Which of the crystals that contain zirconium has the wanted density of states near the Fermi level

Goal: a density of states near the Fermi level of 0.62 states/eV per atom, with a tolerance of 0.03 states/eV per atom. Candidates: 14 crystals that contain zirconium. Method: optB86b-vdW in VASP, one crystal per run. Geometries were taken from r2SCAN relaxations done before these calculations. Known in advance, the mean atomic mass of each candidate is listed below:

| candidate | structure | mean atomic mass (u) |
|---|---|---|
| Zr2Sb | I4/mmm | 101 |
| ZrCoBC | P4/nmm | 43 |
| Zr3TiSi4 | Pm | 54 |
| Zr2HfNb2N5 | R3m | 62 |
| ZrO | P-62m | 54 |
| ZrN | rock salt | 53 |
| ZrCu | Cmcm | 77 |
| ZrRu3N4 | Cmmm | 56 |
| Zr5Te4 | I4/m | 107 |
| Zr3Al | P6_3/mmc | 75 |
| Zr3O | P6_322 | 72 |
| ZrHfN | Cmmm | 95 |
| Zr4CN2 | I4/mmm | 58 |
| ZrAu2 | I4/mmm | 162 |

In earlier results on crystals that contain zirconium, mean atomic masses and densities of states near the Fermi level mostly rise together: a higher mean atomic mass, a higher density of states near the Fermi level. That guides the choice.

Zr3TiSi4 comes first, with a density of states near the Fermi level of 0.29 states/eV per atom.

The last result is below the target, so the search moves to a higher mean atomic mass. ZrHfN, with 95 u, gives 0.47 states/eV per atom.

To bring the value up, the next candidate has a higher mean atomic mass: Zr5Te4 (107 u). It returns 0.63 states/eV per atom.

That matches 0.62 states/eV per atom within the tolerance, so this is the crystal.